**Films with (010) faces screened for a target density of states near the Fermi level**

The question addressed here is which of 8 films with (010) faces reaches a density of states near the Fermi level of 0.57 states/eV per atom, with a tolerance of 0.03 states/eV per atom. It is answered by calculating the density of states near the Fermi level with PBEsol in Quantum ESPRESSO, candidate by candidate.

Previous calculations give the following values of the mean nearest-neighbour distance for the candidates.

| candidate | crystal structure | film | mean nearest-neighbour distance (Å) |
|---|---|---|---|
| NiCuRu(010) | Imm2 | 5.4 Å | 2.494 |
| Pt3Ge(010) | C2/m | 3.9 Å | 2.396 |
| TiVSi4(010) | Amm2 | 8.6 Å | 2.448 |
| ZrHf4N5(010) | Immm | 9.0 Å | 2.180 |
| Hf2TiMoC4(010) | C2/m | 4.7 Å | 2.126 |
| Pd2RhIr(010) | C2/m | 5.4 Å | 2.561 |
| Pt2Ge3Pb(010) | – | 12 Å, Pb at the surface | 2.525 |
| Zr3HfNbN5(010) | Imm2 | 4.5 Å | 2.189 |

Among films with (010) faces, earlier results indicate that a larger mean nearest-neighbour distance mostly goes with a higher density of states near the Fermi level. The choice of candidates follows this trend.

For the first candidate, Hf2TiMoC4(010), the calculation yields 0.53 states/eV per atom. This lies below the target. With its larger mean nearest-neighbour distance of 2.180 Å, ZrHf4N5(010) is calculated next and gives 0.42 states/eV per atom. The calculation for ZrHf4N5(010) does not follow the rule of thumb, as the result moves away from the target. Other factors besides the mean nearest-neighbour distance therefore play a part, and further candidates are examined. With the value too low, Zr3HfNbN5(010) is chosen next for its larger mean nearest-neighbour distance of 2.189 Å. The calculation returns 0.53 states/eV per atom. Too low. The search turns to TiVSi4(010), whose mean nearest-neighbour distance of 2.448 Å is larger, and finds 0.55 states/eV per atom. This crystal therefore meets the target of 0.57 states/eV per atom within the tolerance and is the one sought.